Screening sheets that contain selenium by electron affinity

Among 9 sheets that contain selenium, the aim was to find one whose electron affinity is 4.17 eV, give or take 0.02 eV. Each candidate was calculated in turn with PBEsol+D3, using GPAW. The crystal structures themselves come from an earlier relaxation with r2SCAN+D3(BJ).

For each candidate, the band gap is known from earlier work, and I've listed it below.

```
candidate,form,band gap (eV)
BiSbTeSe2,single layer,0.829
GaIn5Te3Se3,single layer,1.437
GeSn2Se6,single layer,0.436
Sn3TeSe8,single layer,0.513
As2Se3,2 layers,0.595
InSe,single layer,1.547
Sb4Te5Se,2 layers,0.338
In2TeSe,2 layers,0.782
Bi2Sb2Te5Se,3 layers,0.294
```

I chose candidates with one trend in mind: in earlier results for sheets that contain selenium, those with a larger band gap tend to have a smaller electron affinity. For Bi2Sb2Te5Se, the first candidate, the electron affinity came out as 4.68 eV. Since the result is above the target, I picked BiSbTeSe2, whose band gap is larger, at 0.829 eV. It came out at 4.59 eV. Too high, so I moved to a crystal with a larger band gap, namely GaIn5Te3Se3 (1.437 eV), which gave 4.18 eV. With 4.18 eV, GaIn5Te3Se3 is within range of 4.17 eV, which ended the search after three runs.